We sought the strain along [001] under uniaxial stress at which the volume per atom of Al2NiRu (P4/mmm) reaches 12.34 Å³, within 0.01 Å³, using LDA calculations in GPAW. Runs can be carried out only at 0, +1.2, +2.4 and +3.6 %, with no intermediate settings.

A first calculation at 0 % gives a value of 12.22 Å³. So far the value is too low. It is known that stretching a crystal usually gives it more volume, and the search therefore continues with +2.4 %, for which we obtain 12.34 Å³. The result lies close enough to 12.34 Å³ to fall within the tolerance, and no further runs are needed.